### Search over strain along [010] under uniaxial stress for a target mean nearest-neighbour distance of Na3Sb (Pmm2)

Target: a mean nearest-neighbour distance of 3.218 Å for Na3Sb (Pmm2), within 0.001 Å. Parameter: strain along [010] under uniaxial stress. Method: SevenNet-l3i5 in SevenNet. Settings other than 0, +0.8, +1.6 and +2.4 % cannot be run.

The first run, at 0 %, gives 3.212 Å. The current result is too low. Since stretching a crystal usually moves its atoms apart, the next run uses +1.6 %, on the side this indicates. It gives 3.226 Å. A straight line through the last two points meets the target at about +0.69 %, so the next run is at +0.8 %, the nearest available setting. It gives 3.218 Å. The deviation from the target is within the tolerance, which ends the search.